I search 8 crystals of space group Pm for a Debye temperature of 348.57 K, within 10.00 K. Each candidate gets its own SevenNet-l3i5 calculation in SevenNet. Here is the volume per atom for each candidate, as known from earlier calculations.

```json
[
  {"candidate": "Hf2NiPt5Si8", "volume per atom (Å³)": 15.8},
  {"candidate": "MgZnCdCuO4", "volume per atom (Å³)": 13.3},
  {"candidate": "Ni6Ir2Si3Ge", "volume per atom (Å³)": 12.2},
  {"candidate": "Al5GaSb5As", "volume per atom (Å³)": 29.1},
  {"candidate": "WSiC2", "volume per atom (Å³)": 11.7},
  {"candidate": "NiPt3Si2Ge2", "volume per atom (Å³)": 15.3},
  {"candidate": "Si3GeSn2N8", "volume per atom (Å³)": 12.9},
  {"candidate": "CoNi2RuB4", "volume per atom (Å³)": 8.6}
]
```

Among crystals of space group Pm, a larger volume per atom mostly goes with a lower Debye temperature, according to earlier results. That guides which candidate I try. NiPt3Si2Ge2 goes first, at 221.07 K. Since the result lies below the target, I pick CoNi2RuB4, whose volume per atom is smaller at 8.6 Å³. It gives 489.97 K. A straight line through the last two results puts the target at a volume per atom of about 12.1 Å³. Of the crystals left, Ni6Ir2Si3Ge comes nearest (12.2 Å³), and it gives 295.68 K. The linear estimate from the last two results points to a volume per atom of about 11.2 Å³. WSiC2 is nearest among those left, with 11.7 Å³, and comes out at 377.45 K. I have no untried candidate left in the range that matters. The data and the search rule put the volume per atom of the wanted crystal between 11.7 Å³ and 12.2 Å³, yet every remaining crystal lies outside that window. WSiC2 comes closest with 377.45 K.